**Screening single layers for a chosen value of the effective hole mass**

This section seeks, among 8 single layers, one whose effective hole mass is 0.81 mₑ within 0.09 mₑ. Each candidate is calculated in turn with LDA in GPAW 26.7.0. All calculations start from structures relaxed earlier with r2SCAN+D3(BJ). Earlier calculations give the minimum direct gap of each candidate, as listed below.

| candidate | minimum direct gap (eV) |
|---|---|
| AlSe | 2.44 |
| CdCl2 | 3.90 |
| WMoSe4 | 1.48 |
| GaS | 2.58 |
| W3MoTeS7 | 1.66 |
| MoSe2 | 1.46 |
| PtSnS4 | 1.62 |
| YCl3 | 4.75 |

As earlier results for single layers show, those with a larger minimum direct gap tend to have a larger effective hole mass, which serves as a guide in choosing candidates.

A first calculation for YCl3 yields 2.67 mₑ. To bring the value down, the next candidate is AlSe, whose minimum direct gap is smaller at 2.44 eV. The result is 0.77 mₑ. Since the result is close enough to the target of 0.81 mₑ, this is the crystal sought, found after two runs.